# Finding the pressure that gives Ge5TeSe4 (C2/m) the wanted density

In this exercise, the pressure is varied until the density of Ge5TeSe4 (C2/m) lies within 0.01 g/cm³ of 5.77 g/cm³. The density is calculated with PET-OMat-S in UPET. For this exercise, the available settings are limited to 0, 0.5, 1, 1.5 and 2 GPa.

Starting at 0 GPa, the result is 5.66 g/cm³. So far the result is too low, and it is known that pressure raises the density. The search therefore continues with 1 GPa and obtains 5.77 g/cm³. With this, the result is within the tolerance and we stop after two runs.